The target is a lattice parameter c of 5.7041 Å for Cu2NF (P-4m2), within 0.0030 Å. The setting to vary is the pressure. Each run uses revPBE+D3 in GPAW. We can run the calculation at 0, 5, 10 and 15 GPa only.

We begin at 10 GPa and get 5.7285 Å. The result is too high. To find which way to go, the next run is at 15 GPa. It gives 5.7466 Å. The last two runs give a straight line. It reaches the target at about 3.3 GPa. We run at 5 GPa, the nearest setting, and get 5.7115 Å. Right direction, not far enough. We continue to 0 GPa and get 5.6975 Å. The search ends without a match. 5.7041 Å falls between the results of the neighbouring settings 0 GPa and 5 GPa, but neither is within the tolerance. The closest is 0 GPa, at 5.6975 Å. Interpolating in a straight line gives about 2.4 GPa.